### Setting the mean nearest-neighbour distance of Si2GeO6 (C222) by adjusting the pressure

This page records a search for the pressure at which the mean nearest-neighbour distance of Si2GeO6 (C222) comes to 1.5881 Å, with a tolerance of 0.0010 Å. All runs use rigid-ion Morse in LAMMPS 22 Jul 2025. The set of possible runs is fixed: 0, 3, 6 and 9 GPa.

The search begins with a run at 0 GPa, giving 1.6151 Å. So far the result is too high, and we know that pressure usually brings the atoms closer together. That points to 6 GPa as the next setting. It gives 1.5961 Å. From a straight line through the last two runs, the target should lie near 8.5 GPa. A run at 9 GPa, the nearest setting on offer, gives 1.5877 Å. That is within the tolerance, and the search is complete.